**Identification of a crystal with a target formation energy among crystals that contain indium**

Among 9 crystals that contain indium, the one with a formation energy of −2.421 eV/atom, within 0.090 eV/atom, was sought. The formation energy was calculated for one candidate at a time at the LDA level with SIESTA 5.4.2.

Below, the mean nearest-neighbour distance known from earlier calculations is tabulated for each of the candidates.

| candidate | mean nearest-neighbour distance (Å) |
|---|---|
| Zn2Ga3InO8 (R-3m) | 1.984 |
| ScZn3InO6 (R3m) | 1.967 |
| In2NiCu (P2/m) | 2.577 |
| GaIn2Te4 (P3m1) | 2.778 |
| LiIn (Fd-3m) | 2.900 |
| In3As2P (C222_1) | 2.572 |
| Ca2In2O5 (C2/c) | 2.134 |
| Ga2In2SeS3 (Cm) | 2.391 |
| In2AsP (P4/mmm) | 2.773 |

Among crystals that contain indium, a larger mean nearest-neighbour distance has been found in earlier results to go mostly with a higher formation energy, and the selection was guided accordingly.

Initially, LiIn was calculated, and its formation energy was found to be −0.350 eV/atom. Since the value exceeded the target, Ca2In2O5, with a smaller mean nearest-neighbour distance of 2.134 Å, was calculated next, yielding −2.461 eV/atom. This crystal is therefore the one that was sought, and the search was ended.